For In2BAs2P (I-4m2), we search for the share of In replaced by Al that brings the density to 5.2 g/cm³ within 0.1 g/cm³. Each run is a MACE-MPA-0+D3(BJ) calculation in MACE 0.3.16. Keep in mind that calculations can be run only at 0, 25, 50, 75 and 100 %, so the answer has to be one of these settings.

A first run at 75 % yields 4.1 g/cm³. The result lies below the target, but a single run says nothing about the direction. A second run at 25 % gives 4.9 g/cm³.

A straight line through the last two runs reaches the target at about 6 %. The nearest available setting is 0 %, which gives 5.2 g/cm³. This meets the target of 5.2 g/cm³ within the tolerance, so no further runs are needed.

All runs from this section are summarised below, listed in the order in which they were done.

| share replaced (%) | density (g/cm³) |
|---|---|
| 75 | 4.1 |
| 25 | 4.9 |
| 0 | 5.2 |